### Tuning the electron affinity of InAs (zinc blende) by thickness of a film with (110) faces

Target: an electron affinity of 3.64 eV for InAs (zinc blende), within 0.05 eV. Setting: thickness of a film with (110) faces. Method: PBE0 in the unnamed code. The structures come from an earlier relaxation with PBE. Calculations are available only at 4.4, 8.8, 13.1 and 17.5 Å.

A first run at 4.4 Å yields 3.04 eV. The search began at an end of the available settings. That result falls short of the target. The next candidate is 8.8 Å, on the only side left. It yields 3.67 eV. This is within the tolerance of the target, so the search stops.